## Finding the pressure that gives MgZnO2 (P3m1) the wanted mean nearest-neighbour distance

We want to find the pressure that brings the mean nearest-neighbour distance of MgZnO2 (P3m1) to 1.933 Å, within 0.003 Å. The mean nearest-neighbour distance is calculated with MACE-MPA-0, using MACE 0.3.16. Runs are possible at 0, 5, 10 and 15 GPa and at no other setting.

Starting at 5 GPa, the calculation gives 1.970 Å. The value so far is too high. Since pressure usually brings the atoms closer together, the next run moves to 15 GPa, which gives 1.932 Å. The value falls within the tolerance of the target, which completes the search in two runs. If one interpolates between the runs, the 1.933 Å mark would be hit at roughly 14.74 GPa.